### A crystal with a chosen band gap among crystals that contain scandium

To find, among 12 crystals that contain scandium, the one with a band gap of 0.709 eV, within 0.100 eV, I calculated the candidates one by one using PBE in GPAW 26.7.0. The geometries come from an earlier relaxation with PBEsol, not from these calculations. For every candidate the mean atomic mass was already available, as the table below shows.

| candidate | structure | mean atomic mass (u) |
|---|---|---|
| ScAl2GaO6 | R32 | 26 |
| MgScAg2 | Heusler | 71 |
| Sc2Ti2O7 | C2/m | 27 |
| Sc4InN5 | I4/m | 36 |
| Sc2PbS4 | Pnma | 61 |
| ScAgPt3O8 | R3m | 67 |
| ScInO3 | P-3m1 | 42 |
| ScTaSi2O8 | I-4m2 | 34 |
| ScGa2BN4 | Cm | 31 |
| Sc3AlIn2N6 | Cm | 40 |
| YSc2Al3N6 | Cm | 29 |
| ScZr2TlO6 | Amm2 | 53 |

For crystals that contain scandium, earlier results show the mean atomic mass and band gap mostly move in opposite directions: where the mean atomic mass is higher, the band gap is mostly smaller. That guided the choice. My first choice was Sc4InN5, and its band gap turned out to be 0.998 eV. To bring the value down, the next candidate needed a higher mean atomic mass, so I took Sc3AlIn2N6 (40 u), which gave 0.700 eV. That makes this crystal the one being looked for, and the search stops here.